At which biaxial strain in the (001) plane does the maximum zone-centre phonon frequency without LO shift of VIr (P4/mmm) come to 226.8 cm⁻¹, to within 1.0 cm⁻¹? This is answered here by PET-OMat-S calculations using UPET. Only the settings -0.75, 0, +0.75 and +1.5 % can be used for runs.

At +1.5 %, a value of 208.8 cm⁻¹ is obtained.

The first run was made at an extreme of the available settings, and the value obtained was too low. Only the settings on one side therefore remain, and 0 % is taken next. It gives 227.3 cm⁻¹.

Agreement with the target within the tolerance is reached, and the search is closed, two runs having been made.